The question here is which biaxial strain in the (111) plane gives PbTe (rock salt) a density of 8.46 g/cm³, within 0.01 g/cm³, and we settled it with LDA calculations in VASP. The available runs are restricted to 0, +0.8, +1.6 and +2.4 %, and intermediate settings were not computed.

The search began at 0 %, where the value is 8.52 g/cm³. Given that stretching a crystal usually lowers its density, a value that is too high points toward +1.6 %, and the run there gave 8.41 g/cm³.

A linear estimate from the last two runs points to about +0.87 %. We used +0.8 %, as near to this as possible, and found 8.46 g/cm³. The result falls within the tolerance, so no further runs are needed. In total the search took three runs.